# Solving for biaxial strain in its plane: the electron affinity of NbSn2BiO6 (single layer)

We look for the biaxial strain in its plane that brings the electron affinity of NbSn2BiO6 (single layer) to 2.781 eV within 0.003 eV, using r2SCAN in GPAW. The set of possible settings consists of 0, +0.8, +1.6 and +3.2 % and nothing in between.

The search begins at 0 %, which gives 2.774 eV. The first run uses the extreme setting and gives a value that is too low. Only settings on one side remain, so the search moves to +1.6 %, which gives 2.817 eV. The target lies between the results at 0 % and +1.6 %, so we run at +0.8 %, between them. It gives 2.790 eV. We find no setting that satisfies the tolerance. The target 2.781 eV falls between the results of the adjacent settings 0 % and +0.8 %. The nearer one is 0 %, at 2.774 eV, and a straight line through both results crosses the target at about +0.35 %.